Among 10 crystals of space group R32, one with a formation energy of -1.7005 eV/atom (tolerance 0.1000 eV/atom) is wanted. Candidates are calculated singly with r2SCAN in the unnamed plane-wave code.

For each candidate, the volume per atom is already known from previous calculations:

| candidate | volume per atom (Å³) |
|---|---|
| Ag5Sn | 18.23 |
| Cu5Sn | 13.14 |
| Ta2WN3 | 10.56 |
| Al5W | 15.12 |
| CrBiO3 | 12.85 |
| Ti3Al2Mo3 | 15.69 |
| Au5Sn | 18.39 |
| SrSc2NbO6 | 12.75 |
| Al2W3Mo3 | 15.23 |
| LiTa2CuO6 | 10.80 |

In earlier results for crystals of space group R32, the formation energy is mostly higher where the volume per atom is larger. The search relies on this within these crystals. The search begins with LiTa2CuO6, whose formation energy is -2.5784 eV/atom. The result is below the target. We move to a larger volume per atom and try CrBiO3 (12.85 Å³), which gives -1.6444 eV/atom. It is the crystal that was looked for, found after two runs.